Using UPET and PET-MAD-S 1.6, we look for the biaxial strain in the (0001) plane at which the calculated density of TaZn2 (P6_3/mmc) equals 12.006 g/cm³, allowing a deviation of 0.020 g/cm³. For this task, the runs have been set up at -1, 0, +1 and +2 % and at no other settings.

Our first run is at 0 %, and it comes out at 11.870 g/cm³.
Our current result is too low, and we know that stretching a crystal usually lowers its density. This tells us which side of the range to search, and the next run, with -1 %, gives 12.006 g/cm³.
Since the value now falls within the tolerance, no further runs are needed, and the search finishes after two runs.